A crystal with a mean nearest-neighbour distance of 2.3384 Å within 0.0300 Å is sought among 11 crystals of space group R-3m. The calculations, performed one candidate at a time, employ WC in SIESTA. Known values of mean atomic mass for the candidates are given below.

```json
[
  {"candidate": "Y3GaN4", "mean atomic mass (u)": 49.06},
  {"candidate": "MgS2", "mean atomic mass (u)": 29.48},
  {"candidate": "MgGa2P2", "mean atomic mass (u)": 45.14},
  {"candidate": "Sc3Zn2GaO8", "mean atomic mass (u)": 33.10},
  {"candidate": "BaC2", "mean atomic mass (u)": 53.78},
  {"candidate": "CuPTe2", "mean atomic mass (u)": 87.43},
  {"candidate": "ScZn2Al3O8", "mean atomic mass (u)": 27.48},
  {"candidate": "ScInN2", "mean atomic mass (u)": 46.95},
  {"candidate": "KPb3", "mean atomic mass (u)": 165.17},
  {"candidate": "Zr2V3Mn", "mean atomic mass (u)": 65.04},
  {"candidate": "AgGaS2", "mean atomic mass (u)": 60.43}
]
```

Within crystals of space group R-3m, a higher mean atomic mass has mostly been found together with a larger mean nearest-neighbour distance in previous results, and this observation informs which candidate is examined next.

The search starts with ScInN2, which gives 2.2688 Å.

The value lies below the target. The next candidate, BaC2, has a higher mean atomic mass of 53.78 u and gives 1.8656 Å.

Contrary to the rule of thumb, BaC2 moved the result away from the target. Evidently the mean atomic mass does not account for everything, and the search goes on. With the result too low, Zr2V3Mn is selected for its higher mean atomic mass (65.04 u). Its calculated value is 2.6237 Å.

A linear estimate from the two most recent results suggests a mean atomic mass of approximately 60.80 u. The nearest remaining candidate is AgGaS2, with 60.43 u, which yields 2.3673 Å.

With this result, the desired crystal has been found after four runs in total.